### Biaxial strain in the (001) plane and the minimum direct gap of HfO2 (P4_2/nmc): locating a target value

The task is to find the biaxial strain in the (001) plane at which HfO2 (P4_2/nmc) has a minimum direct gap of 4.66 eV. A deviation of 0.04 eV is allowed. Each run is a calculation with PBE, done in GPAW. The allowed settings are 0, +1.5, +3 and +4.5 %. We cannot run a calculation at any other setting.

First, a run at +1.5 %. This gives 4.39 eV.

Too low. With one point we cannot tell which way to move. So we try 0 %. The result is 4.66 eV.

That is within the tolerance, and no further run is needed.